Dependence of the volume per atom of Sb2Te3 (R-3m) on pressure

The question was at which pressure the volume per atom of Sb2Te3 (R-3m) comes to 29.586 Å³, within 0.200 Å³. We answered it with PET-MAD-S 1.6+D3(BJ) calculations in UPET. Only the settings 0, 1, 2 and 4 GPa can be computed.

At 0 GPa, the first calculation gave 32.885 Å³. So far the result is too high. It is known that pressure lowers the volume per atom. The search therefore moves to 1 GPa. There the value is 31.792 Å³. Since the last step moved toward the target without reaching it, we went on to 2 GPa. This gave 30.945 Å³. From the last two runs, a linear estimate puts the target at about 3.6 GPa. The run at the nearest setting, 4 GPa, yielded 29.596 Å³. This lies within the tolerance of the target value. No further runs are needed.

The table below lists all runs described above in the order in which they were performed.

```
pressure (GPa)  volume per atom (Å³)
0                             32.885
1                             31.792
2                             30.945
4                             29.596
```